### Search over biaxial strain in the (001) plane for a target volume per atom in SiGe2Sn (Cm)

At which biaxial strain in the (001) plane does the volume per atom of SiGe2Sn (Cm) come to 25.598 Å³, within 0.060 Å³? We answer this with calculations using WC in SIESTA. The setup permits runs at -1, 0, +1 and +2 %. No intermediate or further settings enter the calculation.

Starting at 0 %, we find 25.082 Å³. So far the value is too low. We know that stretching a crystal usually gives it more volume. The next run therefore uses +2 % and returns 25.752 Å³. The runs at 0 % and +2 % enclose the target. We place the next run at +1 % and get 25.429 Å³. The target of 25.598 Å³ lies between the results for the neighbouring settings +1 % and +2 %, but neither result falls within the tolerance. The closest is +2 % with 25.752 Å³. A straight line between the two results reaches the target at about +1.5 %.